## Finding the pressure that gives AlGaCoPd (P4mm) a target mean nearest-neighbour distance

The goal is a mean nearest-neighbour distance of 2.492 Å, within 0.002 Å, for AlGaCoPd (P4mm), and the setting we vary is the pressure. All runs use PBEsol in VASP 6.6.1. Only the settings 0, 2, 4, 6 and 8 GPa are available for runs, so the search is limited to these.

The search begins at 0 GPa, where the value is 2.506 Å. Our current value is too high. Physics points the way here: pressure usually brings the atoms closer together. Following that, we moved to 4 GPa and obtained 2.489 Å.

The target now lies between the results at 0 GPa and 4 GPa, so the next run is at 2 GPa, between the two. It gives 2.497 Å. We have to stop here without a match. The settings 2 GPa and 4 GPa sit next to each other, and their results bracket the target of 2.492 Å, but both miss it by more than the tolerance allows. The better one is 4 GPa, at 2.489 Å, and a straight line between them crosses the target near 3.2 GPa.